Below, 11 crystals that contain selenium are examined one at a time until one has a band gap within 0.080 eV of 2.303 eV. Each band gap is calculated with TPSS in VASP. The crystal structures were relaxed beforehand with a different method, HSE06. Before the search, we already know the mean atomic mass of each candidate, as listed below.

```json
[
  {"candidate": "Pb8Te3SeS4 (Pm)", "mean atomic mass (u)": 140.48},
  {"candidate": "ZnHg2PbSe4 (R3m)", "mean atomic mass (u)": 123.71},
  {"candidate": "Pb4TeSeS2 (P2/m)", "mean atomic mass (u)": 137.44},
  {"candidate": "Pb2SeS (R-3m)", "mean atomic mass (u)": 131.36},
  {"candidate": "HfSe2 (Pca2_1)", "mean atomic mass (u)": 112.14},
  {"candidate": "Cu2SeC2SN2 (Pm)", "mean atomic mass (u)": 36.27},
  {"candidate": "CuSeCN (R3m)", "mean atomic mass (u)": 42.13},
  {"candidate": "Cu4Se3C4SN4 (R3m)", "mean atomic mass (u)": 39.20},
  {"candidate": "Pb8TeSe3S4 (Pm)", "mean atomic mass (u)": 134.40},
  {"candidate": "Sc2SeC (R3m)", "mean atomic mass (u)": 45.22},
  {"candidate": "Cu4SeC4S3N4 (R3m)", "mean atomic mass (u)": 33.34}
]
```

We rely on a trend seen in earlier results for crystals that contain selenium. Those with a higher mean atomic mass mostly have a smaller band gap. Starting with Pb8TeSe3S4, we obtain 0.355 eV. The value lies below the target. The next candidate, Cu4SeC4S3N4, has a lower mean atomic mass of 33.34 u and yields 2.324 eV. This crystal is the one the search was for. It took two runs to find it.